Out of 14 crystals that contain germanium, the goal is one with a density of states near the Fermi level of 0.54 states/eV per atom, within 0.02 states/eV per atom. Candidates are calculated one after another with PBEsol in SIESTA. From earlier calculations we already know the volume per atom of each candidate:

| candidate | structure | volume per atom (Å³) |
|---|---|---|
| GePb3C2 | I-4m2 | 23.279 |
| SrZnPdGe2 | I-4m2 | 19.413 |
| Ni3PtGe4 | Cmmm | 13.556 |
| ZnCo6GeC2 | P4/mmm | 10.050 |
| PtGe4Te2Se3 | R3m | 22.692 |
| SiGe | I-4m2 | 16.950 |
| VCu2Ge | P4/mmm | 12.661 |
| Ge5C3 | P3m1 | 15.038 |
| Ge3Sn | R3m | 26.302 |
| AgGeB | P6_3/mmc | 14.936 |
| Co3NiGe4 | R3 | 12.210 |
| PdPtSiGe | Pm | 15.515 |
| Ge3Sn2 | Cm | 27.980 |
| Si3Ge3Sn2 | Cm | 24.873 |

What helps in picking candidates is that, for crystals that contain germanium, earlier results mostly pair a larger volume per atom with a lower density of states near the Fermi level. The first candidate is SrZnPdGe2, and its density of states near the Fermi level comes out at 0.33 states/eV per atom. To bring the value up, the next candidate needs a smaller volume per atom. That is Ni3PtGe4, with 13.556 Å³, which gives 0.51 states/eV per atom. The linear estimate through the last two runs is a volume per atom near 12.580 Å³. The best match left is VCu2Ge, with 12.661 Å³, giving 0.53 states/eV per atom. So this crystal is the one, found after three runs.